# Target density: candidates among crystals that contain oxygen

The aim is to find, among 9 crystals that contain oxygen, one with a density of 7.15 g/cm³ to within 0.30 g/cm³. Each candidate is calculated in turn with rVV10 in the unnamed code. The following table gives the known mean atomic mass for all candidates.

```
candidate   structure  mean atomic mass (u)
SnPb5O6            Pm                 104.2
TaFePb2O6        Pmm2                  74.7
PdN2O6         P2_1/c                  25.6
CuO              Cmce                  39.8
H2C10SO2F4        P-1                  13.8
CaCdO2         P4/mmm                  46.1
CO2          P4_2/mnm                  14.7
GePbO2         P4/nmm                  78.0
SrSnO2         Cmc2_1                  59.6
```

Earlier results for crystals that contain oxygen show that those with a higher mean atomic mass mostly have a higher density. This guides the choice of candidates.

The calculation for SrSnO2, the first candidate, yields a density of 5.64 g/cm³. This is too low, so the next candidate has a higher mean atomic mass: GePbO2, with 78.0 u. It gives 7.15 g/cm³. That meets the target of 7.15 g/cm³ within the tolerance. The search ends here, after two runs.